For Zn2Sn3O8 (P6_3mc), the volume per atom should reach 11.87 Å³, give or take 0.02 Å³. The setting varied is the biaxial strain in the (0001) plane, and each run uses PBEsol in VASP 6.6.1. Runs are available only at the following settings: -3, -2, -1 and 0 %.

Starting at -1 %, the calculation gives 12.07 Å³. At this point the value is too high. We know that stretching a crystal usually gives it more volume. Following that, the next choice is -2 %, and the result is 11.97 Å³.

A linear estimate based on the last two runs suggests -3.0 %. Since -3 % is the nearest setting available, that is where the next run goes. It gives 11.86 Å³. That falls within the tolerance, which completes the search in three runs.